We want the share of S replaced by Se that brings the mean nearest-neighbour distance of FeS (single layer) to 2.18 Å, to within 0.01 Å. Calculations with PET-OMat-S in UPET are used to find it. The workflow can run calculations only at 0, 25, 50, 75 and 100 %.

The search begins with a run at 50 %, which gives 2.20 Å. The result lies above the target. A second run at 25 % is needed to find the direction, and it gives 2.18 Å. The value of 2.18 Å at 25 % lies within the tolerance, so we stop here. It took two runs to reach 2.18 Å.